Finding the biaxial strain in the (001) plane at which CdSn4S5 (I4/mmm) reaches a target density

At what biaxial strain in the (001) plane does CdSn4S5 (I4/mmm) reach a density of 5.315 g/cm³, within 0.010 g/cm³? Calculations with vdW-DF-C09 in SIESTA 5.4.2 can answer that, as follows. Only the following settings can be run: -0.75, 0, +0.75 and +1.5 %.

A first run at 0 % comes out at 5.243 g/cm³. So far the result is too low, and because stretching a crystal usually lowers its density, the search moves to -0.75 %. That run gives 5.314 g/cm³. That counts as a match for the target, and the search is finished after two runs.